## TaNb3C2N2 (Pmm2): choosing the biaxial strain in the (100) plane to obtain a given mean nearest-neighbour distance

Calculations with MACE 0.3.16, using MACE-MPA-0, are employed to determine the biaxial strain in the (100) plane at which the mean nearest-neighbour distance of TaNb3C2N2 (Pmm2) equals 2.2121 Å to within 0.0020 Å. Calculations are, however, available only at -2.25, -1.5, -0.75 and 0 %, so the answer must be drawn from these settings alone.

We begin at 0 %, which gives 2.2218 Å. Because stretching a crystal usually moves its atoms apart, a value that is too high indicates which side of the range to explore. The next run, at -1.5 %, yields 2.2004 Å. Taking the last two results to lie on a straight line gives an estimate of about -0.68 %, and the run is made at the nearest available setting, -0.75 %. It gives 2.2120 Å. The target of 2.2121 Å is thereby met to within the tolerance, and the search stops here.